# How we set the strain normal to the plane of Co3Ni3Pd2 (Pm) by changing the biaxial strain in the (001) plane

We wanted to find the biaxial strain in the (001) plane at which Co3Ni3Pd2 (Pm) had a strain normal to the plane of -0.76 %, give or take 0.20 %. For that we ran PBE in VASP. Only the settings -2, -1, +1 and +2 % are admissible for the calculations.

Our first try was at -1 %, which came out at 0.76 %. Since a crystal that is stretched in a plane usually gets thinner across it, and our value was too high, we went to +2 % next. It came out at -1.53 %. The linear estimate from the last two runs put the target at about +1.0 %, so we went to +1 %, the nearest available setting. That gave -0.75 %. This result was close enough to the target of -0.76 %, and the search ended after three runs.